Screening sheets that contain tin for a specified effective electron mass

Which of 11 sheets that contain tin has an effective electron mass of 0.67 mₑ, to within 0.03 mₑ? To answer this, the effective electron mass is calculated with rev-vdW-DF2 in VASP 6.6.1 for one candidate at a time.

The minimum direct gap of each candidate is known from earlier calculations and is listed below.

\begin{tabular}{lrr}
\hline
candidate & form & minimum direct gap (eV) \\
\hline
SnSe2 & single layer & 1.036 \\
Sn2SeS & 3 layers & 0.978 \\
ZnSnTe2 & single layer & 1.120 \\
GeSn2Se3S3 & 2 layers & 0.376 \\
HfSn2SeS5 & 2 layers & 1.078 \\
ZnSnSeS & 3 layers & 1.171 \\
MgSnP2S6 & 2 layers & 2.257 \\
SnO2 & single layer & 3.154 \\
GeSnS3 & single layer & 1.866 \\
GeSnSb4Te8 & single layer & 0.782 \\
MgSnO2 & single layer & 2.244 \\
\hline
\end{tabular}

Among sheets that contain tin, a larger minimum direct gap has in earlier results mostly gone together with a larger effective electron mass. The search draws on this tendency. The first candidate is GeSnSb4Te8, for which the effective electron mass comes out as 0.10 mₑ. Since the value falls short of the target, the next candidate should have a larger minimum direct gap. The choice falls on MgSnP2S6 (2.257 eV), which gives 0.68 mₑ. With this value, the crystal meets the target of 0.67 mₑ and the search is complete after two runs.